## Identifying a crystal with a prescribed effective hole mass among crystals that contain tin

We searched among 17 crystals that contain tin for one with an effective hole mass of 0.361 mₑ, within 0.070 mₑ, calculating the effective hole mass with PBEsol in VASP for one candidate at a time. The candidates and their band gap, taken from earlier calculations, are summarised in the following table.

<table>
<tr><th>candidate</th><th>structure</th><th>band gap (eV)</th></tr>
<tr><td>Li4GeSn3N4O4</td><td>P1</td><td>1.8</td></tr>
<tr><td>K4SnI6</td><td>Pbam</td><td>2.5</td></tr>
<tr><td>ZnSnN2</td><td>R-3m</td><td>0.7</td></tr>
<tr><td>Si5Ge6Sn</td><td>C2</td><td>0.4</td></tr>
<tr><td>Si2SnPbO8</td><td>Imm2</td><td>1.2</td></tr>
<tr><td>Mg2SiSnSb4</td><td>I-4</td><td>0.7</td></tr>
<tr><td>ZrHfGeSnO8</td><td>Pm</td><td>2.0</td></tr>
<tr><td>Cs2ZnSnI6</td><td>P4/m</td><td>0.5</td></tr>
<tr><td>Hf4Ni4Ge3Sn</td><td>P-43m</td><td>0.5</td></tr>
<tr><td>Li2Sn2O5</td><td>Ccc2</td><td>1.9</td></tr>
<tr><td>ZrTiNi2Sn2</td><td>P-4m2</td><td>0.5</td></tr>
<tr><td>Hf2GeSnO8</td><td>Cmm2</td><td>2.5</td></tr>
<tr><td>Cd4Sn2Te3Se3</td><td>P3m1</td><td>0.3</td></tr>
<tr><td>ZnSnO2</td><td>Cm</td><td>1.2</td></tr>
<tr><td>Mg2SiSnN4</td><td>I-4</td><td>2.1</td></tr>
<tr><td>TiGe4SnO8</td><td>P2/m</td><td>0.9</td></tr>
<tr><td>Ca6SnO8</td><td>Fm-3m</td><td>3.2</td></tr>
</table>

Earlier results for crystals that contain tin link a larger band gap to a larger effective hole mass in most cases, and this tendency served as a guide in choosing among them.

The search started with Mg2SiSnN4, whose effective hole mass comes out as 1.066 mₑ.

This is above the target, so we turned to a crystal with a smaller band gap, namely Si2SnPbO8 (1.2 eV), which gives 1.479 mₑ.

Against the rule of thumb, Si2SnPbO8 yields a value further from the target, so the band gap alone cannot account for the trend. We continued with the candidates still left. As the value lies above the target, the search continued with Cd4Sn2Te3Se3, which has a smaller band gap of 0.3 eV and gives 0.315 mₑ.

Its value matches the target of 0.361 mₑ within the tolerance, so this is the crystal that was sought.